A crystal with a given formation energy among crystals of space group F-43m that contain sulfur

Which of 9 crystals of space group F-43m that contain sulfur has a formation energy of -0.7370 eV/atom, within 0.0300 eV/atom? The formation energy is calculated with PET-OMat-S in UPET 0.3.1, one candidate at a time.

Each candidate's mean nearest-neighbour distance, taken from earlier calculations, is listed below.

```
candidate  mean nearest-neighbour distance (Å)
Mn4GeS8                                  2.243
Co5CuS8                                  2.206
V4GaS8                                   2.295
MgSc4CdS8                                2.530
ZnFeCo4S8                                2.264
Ti4FeS8                                  2.348
AlW4S8                                   2.334
GaCo4AuS8                                2.275
FeMo4S8                                  2.330
```

The choice is guided by earlier results for crystals of space group F-43m that contain sulfur: a larger mean nearest-neighbour distance mostly means a lower formation energy.

First: ZnFeCo4S8, giving -0.4523 eV/atom. Too high, hence FeMo4S8, with mean nearest-neighbour distance 2.330 Å, which is larger. It gives -0.6969 eV/atom. Linear estimate from the last two results: mean nearest-neighbour distance about 2.341 Å. Closest remaining: Ti4FeS8 at 2.348 Å, result -1.1795 eV/atom. Too low. Next is AlW4S8, whose mean nearest-neighbour distance is smaller (2.334 Å). Result: -0.7379 eV/atom. The result meets -0.7370 eV/atom within the tolerance, and this crystal is the one looked for.